### Search over strain along [110] under uniaxial stress for a given volume per atom of Zr4CN2 (I4/mmm)

The question is at which strain along [110] under uniaxial stress the volume per atom of Zr4CN2 (I4/mmm) comes to 14.379 Å³, within 0.008 Å³. The runs use PET-OMat-S in UPET. Calculations can be done at 0, +1, +2 and +3 % and at no other setting.

The first run, at 0 %, gives 14.217 Å³. The value is too low. We know that stretching a crystal usually gives it more volume. So we move to +1 %. The result is 14.278 Å³.

A linear estimate from the last two runs gives about +2.7 %. The run is made at +3 %, the nearest setting. Result: 14.384 Å³. This is close enough. The search stops.